# Target minimum direct gap in crystals that contain indium

The aim is to find which of 10 crystals that contain indium has a minimum direct gap of 0.4 eV, within 0.1 eV. The minimum direct gap is calculated for one candidate at a time with PBE in Quantum ESPRESSO. For each candidate, the volume per atom from earlier calculations is given below.

| candidate | volume per atom (Å³) |
|---|---|
| GaIn5P6 (P3m1) | 25.5 |
| AlGaIn2P4 (P3m1) | 23.5 |
| VInC2 (R3m) | 14.1 |
| InAlN2 (Pmn2_1) | 13.1 |
| ScAlGaInS6 (R3) | 20.1 |
| Al3InSb2As2 (Amm2) | 28.1 |
| YSc2In2N5 (R-3m) | 12.7 |
| YSc6InN8 (C2/m) | 12.1 |
| AlIn5P6 (P3m1) | 25.4 |
| InAlSb2 (R3m) | 33.1 |

The candidates are crystals that contain indium. For such crystals that contain indium, earlier results link a larger volume per atom with a smaller minimum direct gap in most cases. The choice relies on this link.

Al3InSb2As2 is calculated first and gives 0.2 eV. To bring the value up, GaIn5P6 is calculated next, with a smaller volume per atom of 25.5 Å³. It yields 0.4 eV. The value falls inside the tolerance. This is the crystal the search was for.